Finding the biaxial strain in the (0001) plane that gives GaIn3Se3S (P3m1) a chosen density

This part searches for a value of the biaxial strain in the (0001) plane that brings the density of GaIn3Se3S (P3m1) to 5.591 g/cm³. Results within 0.020 g/cm³ count as a match. The method is LDA, and the program is SIESTA. We were limited to runs at -4.5, -3, -1.5 and 0 %.

At -1.5 %, the first run gives 5.466 g/cm³. So far the result is too low. Since stretching a crystal usually lowers its density, the next setting should be -4.5 %. The run with -4.5 % gives 5.705 g/cm³. Following a straight line through the last two points, the target lies near -3.1 %. The next run is therefore at -3 %. It gives 5.582 g/cm³. The target of 5.591 g/cm³ is met within the tolerance. The search took three runs.